We want a crystal with a band gap of 4.70 eV, within 0.09 eV, from a list of 12 crystals that contain tellurium. Method: HSE06@PBE, program: GPAW, one candidate per run. All geometries had been relaxed with PBE before this step. The mean atomic mass of each candidate is already known:

```
candidate,structure,mean atomic mass (u)
K2TeBr6,Fm-3m,76
CsLiTeO4,I-4,47
Zn3CdTeSe2S,Cmm2,78
MgSnPb3Te2Se3,Cm,126
In2CdTe2Se2,C2,108
RuTeSe,Pmn2_1,103
MgTe,wurtzite,76
Cd2TeSe,R3m,108
NaLaTeSe,R3m,92
K6CdTe4,P6_3mc,78
K6ZnTe4,P6_3mc,74
Cd12TeSe9S2,Cm,94
```

In earlier results for crystals that contain tellurium, those with a higher mean atomic mass mostly showed a smaller band gap. So we lean on the mean atomic mass when choosing.

The first run is MgTe, giving 3.14 eV.

That falls short. Trying a lower mean atomic mass with CsLiTeO4 (47 u) gives 4.66 eV.

That matches 4.70 eV within the tolerance, so this is our crystal.